Calculations with PBE, carried out in VASP, are used to find the biaxial strain in the (0001) plane that brings the density of LiIO3 (P6_3) to 4.42 g/cm³, within 0.02 g/cm³. The data cover the settings -2, -1, 0, +1 and +2 % and no others.

A first calculation at -2 % returns 4.49 g/cm³. So far the result is too high, and stretching a crystal usually lowers its density. The search therefore moves to 0 %, which gives 4.33 g/cm³. A straight line through the last two runs reaches the target at about -1.1 %. The nearest available setting is -1 %, which gives 4.41 g/cm³. That result meets the target of 4.42 g/cm³ within the tolerance, so no further runs are needed.

The table below gives every run in the sequence in which it was performed.

| strain (%) | density (g/cm³) |
|---|---|
| -2 | 4.49 |
| 0 | 4.33 |
| -1 | 4.41 |